To pin down the share of Hf replaced by Zr at which Hf3Se2S4 (C2/m) had a band gap of 1.069 eV, within 0.006 eV, a series of r2SCAN+D3(BJ) runs was made in the unnamed plane-wave code. Only a fixed set of settings was available for the simulations: 0, 33.3, 66.7 and 100 %.

Starting at 100 %, the calculation returned 0.949 eV. An extreme setting opened the search and produced a value below the target. The next step therefore went the only way left, to 33.3 %, where the result was 1.021 eV. The change was in the right direction but too small, so 0 % was tried next and gave 1.072 eV. The value was within the tolerance of the target, which ended the search after three runs. The runs, interpolated, placed exactly 1.069 eV near 2.0 %.